## Tuning the lattice parameter a of Sc2Ge2O7 (C2/m) by pressure

The question is at which pressure the lattice parameter a of Sc2Ge2O7 (C2/m) reaches 6.499 Å, within 0.003 Å. Calculations with PBEsol in VASP answer it. The permitted settings are 0, 3, 6, 9 and 12 GPa. Runs at other settings are not possible.

The search starts at 0 GPa. The value there is 6.525 Å. The value so far is too high. It is known that pressure usually shortens the lattice parameters. The next setting is chosen on the side this points to. That setting is 6 GPa. It gives 6.476 Å.

A straight line through the last two runs reaches the target at about 3.2 GPa. The nearest available setting is 3 GPa. It gives 6.497 Å. This value counts as a match for the target of 6.499 Å. The search ends here.